The target was a shear modulus of 36.05 GPa, within 2.00 GPa, among 13 crystals of space group R3. Calculations used SevenNet-0 in SevenNet, one candidate at a time.

The volume per atom of each candidate was known from earlier calculations and is listed below.

```
candidate  volume per atom (Å³)
SrYTiB2O7                 17.41
TaWMoN3                   10.68
Sc2AlRuO6                 10.76
CoSnBi2O6                 13.90
Ga6AsP5                   21.30
ScRuBi2O6                 13.37
GaAuSn2O6                 12.52
In6AsP5                   26.73
FeSnBi2O6                 13.98
LaLu2AlO6                 13.26
Ti2FeNiO6                 10.65
ScAlGa2O6                 10.16
Ni3RuSi4                  11.93
```

The search drew on earlier results for crystals of space group R3, in which a larger volume per atom mostly coincided with a lower shear modulus.

Candidate 1, CoSnBi2O6, gave a shear modulus of 28.65 GPa. Below target, so the search moved to a smaller volume per atom: GaAuSn2O6 (12.52 Å³) gave 28.29 GPa. The rule of thumb failed for GaAuSn2O6, whose result lay further from the target. The volume per atom was therefore not the whole story, and the search proceeded. Since the value fell short of the target, Sc2AlRuO6 was chosen for its smaller volume per atom of 10.76 Å³. Its result was 61.47 GPa. From the last two points, a straight line gave about 12.11 Å³ for the volume per atom at the target. Ni3RuSi4, with 11.93 Å³, was nearest among those left and gave 34.19 GPa. With this result inside the tolerance, the crystal was identified and no further candidates were examined. The search used four runs.